Finding the biaxial strain in the (001) plane that gives ZrNiSi2 (Pmn2_1) the right volume per atom

This search looks for the biaxial strain in the (001) plane that brings the volume per atom of ZrNiSi2 (Pmn2_1) to 13.564 Å³, to within 0.020 Å³, using LDA in CP2K. Because runs can only be performed at -1.6, -0.8, 0, +0.8 and +1.6 %, the question comes down to choosing among these settings.

The first run, at 0 %, gives 13.678 Å³. It is known that stretching a crystal usually gives it more volume. Since the value found so far is too high, the search shifts accordingly to -1.6 %, where the result is 13.469 Å³. Fitting a straight line to the last two points puts the target near -0.87 %. At -0.8 %, the nearest setting available, the result is 13.563 Å³. That is within the tolerance, so the search ends there, after three runs.